The question for TiSe2 (single layer) is at which biaxial strain in its plane its density of states near the Fermi level reaches 0.209 states/eV per atom, within 0.005 states/eV per atom. I am answering it with r2SCAN calculations in GPAW. I can only run calculations at the following settings: -2, -1, 0 and +1 %.

At 0 % I get 0.178 states/eV per atom. The value is below the target, and with a single point I cannot tell which way to move. I tried +1 % next and got 0.145 states/eV per atom.

On a linear estimate through the last two runs, the target lies at about -0.9 %. I used -1 %, the nearest available, and obtained 0.209 states/eV per atom. Since this is within the tolerance, no further runs were needed.